To establish the biaxial strain in the (0001) plane that gives ZrWC2 (P-6m2) a Fermi velocity of 3.20 ×10⁵ m/s (tolerance 0.01 ×10⁵ m/s), a series of PBE calculations was performed with Elk. The crystal structures used in these calculations had previously been relaxed with PBEsol. Runs are available at -1.2, 0, +1.2 and +2.4 % and at no other settings.

The first calculation, at 0 %, gave 3.08 ×10⁵ m/s.

The value is too low, and one point alone does not indicate the direction of the trend. A second run at +2.4 % gave 2.93 ×10⁵ m/s.

A linear estimate based on the last two runs places the target near -1.9 %. We therefore calculated at -1.2 %, the closest available setting, and obtained 3.19 ×10⁵ m/s.

With this value inside the tolerance, the search was concluded.